### Finding a crystal with a given volume per atom among crystals that contain gallium

Of 12 crystals that contain gallium, which reaches a volume per atom of 12.22 Å³ (tolerance 0.60 Å³)? Each candidate is calculated in turn with PBEsol in the unnamed plane-wave code. The mean atomic mass is already known for each candidate:

| candidate | structure | mean atomic mass (u) |
|---|---|---|
| LiGa2AgSe4 | I-4 | 71.3 |
| Ga3In3SbAs5 | Cm | 87.5 |
| V3Ga | Pm-3n | 55.6 |
| Ga4SbAs4N | R3m | 71.4 |
| Ga2Pd3PtGe2 | Pm | 99.9 |
| Ga3InN4 | P3m1 | 47.5 |
| TiGa2Ag | P4/mmm | 73.8 |
| Li2ScGaO4 | C2/m | 24.1 |
| Mg2GaAuS4 | I-42m | 55.4 |
| LaGa6 | Pm-3m | 79.6 |
| AlGaAsP | P3m1 | 50.7 |
| TaGaN2 | P3m1 | 69.7 |

The choice of candidate relies on earlier results for crystals that contain gallium, in which a higher mean atomic mass mostly came with a larger volume per atom.

The first candidate, LaGa6, gives 28.06 Å³. Since the value is above the target, Li2ScGaO4 follows, with its lower mean atomic mass of 24.1 u. It gives 9.45 Å³. A higher mean atomic mass should raise the result. Candidate Ga3InN4 (47.5 u) gives 12.36 Å³. This crystal is the one sought. Search complete.